This search asks which biaxial strain in the (111) plane gives ZnO (zinc blende) a volume per atom of 12.552 Å³, with a tolerance of 0.020 Å³. The answer comes from a series of calculations with PET-OMat-S in UPET 0.3.1. Only 0, +1, +2 and +3 % are available as settings for the runs, and any answer must be chosen from among them.

The first run is made at 0 % and gives a value of 12.396 Å³. With a value that is too low, we can use what physics tells us to pick the next setting. In this case stretching a crystal usually gives it more volume, which points toward +1 %, and that setting gives 12.548 Å³. The result lies within the tolerance, which means the search is finished. Reaching 12.552 Å³ took two runs.